Which of 9 crystals of four elements reaches an effective hole mass of 0.311 mₑ, within 0.050 mₑ? To answer this, I computed the effective hole mass of one candidate at a time with r2SCAN in VASP.

Table 1 lists the band gap of each candidate, taken from earlier calculations.

| candidate | structure | band gap (eV) |
|---|---|---|
| Al2GaAg3Se6 | C2 | 0.9 |
| YScGaN3 | C2/m | 1.1 |
| ZrHf6SnO16 | Amm2 | 4.6 |
| Hf3SnPb2O9 | P4/mmm | 2.6 |
| Ag6AsPS6 | R3 | 1.4 |
| Ba2BiSbO6 | Fm-3m | 2.2 |
| MgZrAlIr | F-43m | 1.2 |
| GaIn5As3P3 | P3m1 | 0.4 |
| HfSiGe2O8 | Pm | 2.5 |

I chose candidates using a trend seen in earlier results for crystals of four elements: those with a larger band gap mostly also have a larger effective hole mass.

The search opened with Ag6AsPS6, which yielded 0.568 mₑ. With the result too high, I selected Al2GaAg3Se6, which has a smaller band gap of 0.9 eV. It yielded 0.331 mₑ. This crystal is therefore the one I was looking for.